One of 12 crystals of three elements is to be identified whose elastic constant C12 comes to 152 GPa, within 6 GPa. The candidates are calculated in turn with PET-OMat-S in UPET 0.3.1.

The mean nearest-neighbour distance of each candidate is known from earlier calculations and is listed in the following table.

\begin{tabular}{lr}
\hline
candidate & mean nearest-neighbour distance (Å) \\
\hline
CaAg3Pt2 (P6/mmm) & 2.83 \\
CaMnCo10 (P6/mmm) & 2.47 \\
Al3CuIr (P3m1) & 2.49 \\
AlFeCo2 (P4/mmm) & 2.47 \\
Sn5Se4S (R-3m) & 3.00 \\
VRuO3 (R3c) & 2.03 \\
MnCd3O4 (Pm-3m) & 2.36 \\
Ta2VC3 (P-3m1) & 2.18 \\
KNaSi7 (P3m1) & 2.65 \\
ZnPtF6 (R-3) & 1.98 \\
ZnCdTe2 (R3m) & 2.73 \\
V3MoC2 (P-3m1) & 2.04 \\
\hline
\end{tabular}

Earlier results for crystals of three elements show that those with a larger mean nearest-neighbour distance mostly have a lower elastic constant C12. This guides the choice of the next candidate.

The search begins with AlFeCo2. Its elastic constant C12 is 72 GPa. The result falls short of the target. The next candidate is therefore Ta2VC3, whose mean nearest-neighbour distance is smaller at 2.18 Å. Its result is 175 GPa. A straight line through the two latest results reaches the target at a mean nearest-neighbour distance near 2.24 Å. With 2.36 Å, MnCd3O4 is the nearest remaining candidate and gives 100 GPa. The three runs made did not yield the wanted crystal. Its mean nearest-neighbour distance is expected to lie between 2.18 Å and 2.36 Å, an estimate based on the results so far and on the rule that directed the search. Every untried candidate lies outside this interval. The closest value obtained was 175 GPa, for Ta2VC3.